Picking out one of the crystals that contain copper by its volume per atom

We're looking among 10 crystals that contain copper for one with a volume per atom of 19.65 Å³, give or take 0.30 Å³. Each candidate is calculated with MACE-MPA-0 in MACE, one after the other. For each candidate the mean atomic mass is already available, as listed below.

```
candidate   structure  mean atomic mass (u)
CeZnCu           Imm2                    90
Al6CoCu         P-6m2                    36
Al3Cu2AgO6       C2/m                    34
RbCuAgBr4      P4/nmm                    82
Al4CuRh        P4/mmm                    46
Ni2CuSn       Heusler                    75
BaCuSnO4         I4mm                    55
NiCu4AgSn2         Pm                    82
CuPd5Sn2         Pmm2                   104
AlCu6Ir          R-3m                    75
```

Earlier results for crystals that contain copper show that those with a higher mean atomic mass mostly have a larger volume per atom. That gives us a way to choose the next candidate. For the first run we take AlCu6Ir and get 12.65 Å³. Too low. We go to a higher mean atomic mass and take CeZnCu, whose mean atomic mass is 90 u. That gives 19.78 Å³. That meets the target of 19.65 Å³ within the tolerance, so this crystal is the answer. The search took two runs.